The aim here is to find the biaxial strain in the (100) plane at which GeO2 (rutile) has a band gap of 1.661 eV, give or take 0.020 eV. Each run uses MS2 in GPAW. For the record, PBE was used to relax the crystal structures before these values were calculated. Runs can be done only at -1, 0, +1 and +2 %, and at no other settings.

We start at +2 %, which gives 1.181 eV. Run one used an extreme setting, and its value was too low. That leaves settings on one side only, and 0 % comes next, giving 1.475 eV. By a linear estimate from the last two points, the target sits at about −1.3 %. The run at −1 %, the closest available, gives 1.675 eV. That is within tolerance of the target, so the search stops here after three runs.